**Locating the biaxial strain in the (10-10) plane at which MgCdTeS (R3m) attains a given minimum direct gap**

To establish the biaxial strain in the (10-10) plane that gives MgCdTeS (R3m) a minimum direct gap of 1.21 eV (tolerance 0.02 eV), a series of HSE06@PBE calculations was performed with GPAW. The structures were not relaxed in this step but had already been optimised with PBE. Runs are available at 0, +1, +2 and +3 % and at no other settings.

The first run was performed at 0 % and gave 1.44 eV. An extreme setting was used for the first run, and its value exceeded the target. The remaining candidates therefore all lay to one side of it. Moving to +1 % gave 1.33 eV. A linear estimate based on the last two runs places the target near +2.1 %. We therefore calculated at +2 %, the closest available setting, and obtained 1.22 eV. The result is within the tolerance, and no further runs were needed. In total the search took three runs.